## Among crystals that contain oxygen: a crystal with a target band gap

A band gap of 3.8 eV is wanted, within 0.2 eV. The candidates are 12 crystals that contain oxygen. Each is calculated in turn, with optB88-vdW in SIESTA.

The formation energy of each candidate is known from earlier calculations. The values are listed below.

| candidate | formation energy (eV/atom) |
|---|---|
| ZrO2 (P4_2/nmc) | -3.80 |
| ZrNbSn2O6 (Pmm2) | -2.48 |
| LaVO4 (I4_1/amd) | -3.35 |
| ZrNbGe2O6 (Pmm2) | -2.34 |
| K2TaNbO6 (P4/mmm) | -3.06 |
| LaYO3 (P3m1) | -3.84 |
| NbAlPb2O6 (Fm-3m) | -2.57 |
| CdGe2SnO5 (P3m1) | -1.14 |
| K2SrSb2O7 (I4/mmm) | -1.99 |
| BaSn3Pb2O9 (P4/mmm) | -1.90 |
| Y2TiPbO6 (R32) | -3.03 |
| YInSi2O7 (C2) | -2.90 |

It has been found for crystals that contain oxygen that, where the formation energy is higher, the band gap is mostly smaller. This guides the search.

1. First, CdGe2SnO5 is calculated. The result is 0.0 eV.
2. The result is too low. A lower formation energy is therefore sought. Y2TiPbO6 is chosen (-3.03 eV/atom), and it gives 1.4 eV.
3. This is too low. So a crystal with a lower formation energy is taken next: LaYO3, with -3.84 eV/atom. It gives 4.0 eV.

This is the crystal that was looked for, and the search ends.